This protocol describes a search through 12 crystals that contain gallium for a band gap of 2.439 eV, within 0.090 eV. The candidates are calculated one by one with GPAW 26.7.0 at the r2SCAN+D3(BJ) level. For each candidate, the volume per atom is known from previous calculations, as listed here.

| candidate | structure | volume per atom (Å³) |
|---|---|---|
| GaIn3Sb4 | Amm2 | 32.82 |
| GaB3P4 | P-43m | 13.63 |
| Ga2TeSe | Pm | 27.43 |
| GaInBiAs | Pmm2 | 29.55 |
| Al2GaP3 | Cc | 20.32 |
| GaN | zinc blende | 11.61 |
| Ga2AsP | P-4m2 | 21.40 |
| Ga2BAs2P | Imm2 | 18.45 |
| GaInSe2 | R3m | 26.77 |
| Ga5In3Te3Se5 | P3m1 | 28.39 |
| GaInO3 | R3c | 10.98 |
| GaInSbP | P3m1 | 26.80 |

Among crystals that contain gallium, a larger volume per atom mostly goes with a smaller band gap, as earlier results show. We use this to choose which candidate to calculate. For GaB3P4, the first candidate, the band gap is 0.564 eV. The value falls short of the target. A candidate with a smaller volume per atom is GaInO3 (10.98 Å³), and its result is 2.430 eV. The search is complete: this is the crystal we were after, found after two runs.